At which pressure does the band gap of Na2O (antifluorite) reach 2.114 eV, within 0.020 eV? Calculations with PBEsol in Quantum ESPRESSO 7.5 answer this. The available runs use 0, 2.5, 5 and 7.5 GPa, and nothing lies in between.

The first run, at 0 GPa, gives 1.943 eV. The search starts at the end of the available range, but the value there is too low. As a result, every remaining candidate lies on one side, and 2.5 GPa comes next. It yields 2.120 eV.

The run at 2.5 GPa gives 2.120 eV, which meets the target of 2.114 eV. The search takes two runs. If we interpolate between the runs, we expect exactly 2.114 eV at about 2.42 GPa.